# A target formation energy among crystals that contain tungsten

We look for a formation energy of -0.627 eV/atom, within 0.020 eV/atom, among 10 crystals that contain tungsten. One crystal is calculated at a time. The method is PBE+D3(BJ), and the program is the unnamed code. Earlier calculations give the volume per atom for every candidate. They are listed here.

```json
[
  {"candidate": "TaWTeS3 (P3m1)", "volume per atom (Å³)": 19.575},
  {"candidate": "NbWSe2S2 (P-6m2)", "volume per atom (Å³)": 19.222},
  {"candidate": "NbWS4 (Pm)", "volume per atom (Å³)": 17.803},
  {"candidate": "VWS4 (C2/m)", "volume per atom (Å³)": 16.905},
  {"candidate": "V2W2Te3S5 (Cm)", "volume per atom (Å³)": 19.311},
  {"candidate": "VWTe2S2 (P3m1)", "volume per atom (Å³)": 20.189},
  {"candidate": "NbWTeS3 (P3m1)", "volume per atom (Å³)": 19.233},
  {"candidate": "NbW3Se2S6 (P3m1)", "volume per atom (Å³)": 18.255},
  {"candidate": "TaWS4 (P-3m1)", "volume per atom (Å³)": 18.115},
  {"candidate": "WMoSe4 (P-3m1)", "volume per atom (Å³)": 19.792}
]
```

Among crystals that contain tungsten, a larger volume per atom usually goes with a higher formation energy. The search uses this to pick the next candidate.

1. The search starts with VWS4. The result is -0.971 eV/atom.
2. The value is too low. The next crystal, NbWSe2S2, has a larger volume per atom of 19.222 Å³. The result is -0.855 eV/atom.
3. The last result is too low. A larger volume per atom should help, so VWTe2S2 (20.189 Å³) is calculated. It gives -0.554 eV/atom.
4. A straight line through the last two results puts the target at a volume per atom of about 19.954 Å³. Of the crystals left, WMoSe4 comes nearest, with 19.792 Å³. It gives -0.620 eV/atom.

This crystal meets the target. No further candidates were checked.